Goal: find the strain along [110] under uniaxial stress at which the uniaxial stress of MgSc (CsCl type) is -1.181 GPa, give or take 0.100 GPa. The calculations are done with PET-MAD-S 1.6 in UPET 0.3.1. The available settings are -1.6, -0.8, +0.8 and +1.6 %, and no others can be run.

At +0.8 %, the first calculation gives 0.647 GPa.

Running -0.8 % next gives -0.619 GPa. The choice of side comes from the fact that more stretching needs more tensile stress, and the value before it was too high.

A linear estimate based on the last two runs lands at about -1.51 %. The run at the nearest setting, -1.6 %, gives -1.217 GPa.

This falls inside the tolerance, so the search is finished.